**A search over the pressure for the mean nearest-neighbour distance of PdIrGe (P6_3/mmc)**

The aim of this search is to find the pressure at which the mean nearest-neighbour distance of PdIrGe (P6_3/mmc) reaches 2.53 Å, within 0.01 Å. The question is answered with PET-MAD-S 1.6 calculations in UPET. Runs can be carried out only at 0, 4, 8 and 16 GPa, so the answer has to be found among these settings.

The initial run is made at 0 GPa and gives 2.56 Å. So far the value is too high. Since pressure usually brings the atoms closer together, the next setting should lie on the side that corrects this, and 8 GPa was chosen. It gave 2.53 Å. This result lies close enough to the target, so no further runs are needed.